Screening tantalum vacancies for a target defect formation energy

We have 11 tantalum vacancies and want the one whose defect formation energy is 6.311 eV, give or take 0.100 eV. Each candidate is calculated separately with r2SCAN+D3(BJ) in the unnamed code.

From earlier calculations we already know the maximum shift of a host atom of each candidate:

```
candidate   crystal structure                                               defect  max. shift of a host atom (Å)
TiTaAl2                P4/mmm                         Ta vacancy, cell of 31 atoms                           0.02
TaSe2                P6_3/mmc                         Ta vacancy, cell of 23 atoms                           0.10
Ta2WMoS8                   Cm           Ta vacancy (site 1 of 2), cell of 23 atoms                           0.66
TaMoSeS3                 P3m1                         Ta vacancy, cell of 23 atoms                           0.51
TaSn2Se4S2               P3m1                         Ta vacancy, cell of 35 atoms                           0.14
Zr2TaGe2               P4/mbm                         Ta vacancy, cell of 39 atoms                           0.15
Ta2PdSe3S3                 Cm  Ta vacancy (next to 4 S and 3 Se), cell of 26 atoms                           1.53
Ta2CN                    P3m1   Ta vacancy (next to 3 C and 1 N), cell of 35 atoms                           0.57
TaBiS4                     Cm                         Ta vacancy, cell of 35 atoms                           1.17
Ta2Sn3Se10               C2/m                         Ta vacancy, cell of 29 atoms                           0.42
ZrTa5C6                 P-3m1           Ta vacancy (site 1 of 3), cell of 47 atoms                           0.09
```

For tantalum vacancies, previous results suggest that the maximum shift of a host atom and the defect formation energy tend to rise together. So a candidate with a larger maximum shift of a host atom is likely to have a higher defect formation energy as well.

I started with the Ta vacancy in ZrTa5C6, which gives 5.690 eV. That is too low, so the next candidate should have a larger maximum shift of a host atom: the Ta vacancy in Ta2Sn3Se10, with 0.42 Å. It gives 3.903 eV. That goes against the rule of thumb: the Ta vacancy in Ta2Sn3Se10 is further from the target, so the maximum shift of a host atom alone doesn't decide it. To bring the value up, the next candidate needs a larger maximum shift of a host atom. That is the Ta vacancy in Ta2PdSe3S3, with 1.53 Å, which gives 6.371 eV. So this crystal is the one, found after three runs.